# How the biaxial strain in the (001) plane changes the density of TaTe4 (P4/mcc)

The target is a density of 8.567 g/cm³ for TaTe4 (P4/mcc). A deviation of up to 0.030 g/cm³ is acceptable. We change the biaxial strain in the (001) plane and calculate with PBEsol in GPAW 26.7.0. Only the following settings can be chosen for a run: -3.6, -2.4, -1.2 and 0 %.

We begin at -1.2 %. The first run gives 8.231 g/cm³. The current value is too low. Here the physics helps, since stretching a crystal usually lowers its density. The next setting is therefore -2.4 %. It gives 8.407 g/cm³. Let us use a straight line through the last two results. It suggests about -3.5 %. The closest setting we can run is -3.6 %. The result there is 8.579 g/cm³. The result is close enough to the target of 8.567 g/cm³. We can stop the search now.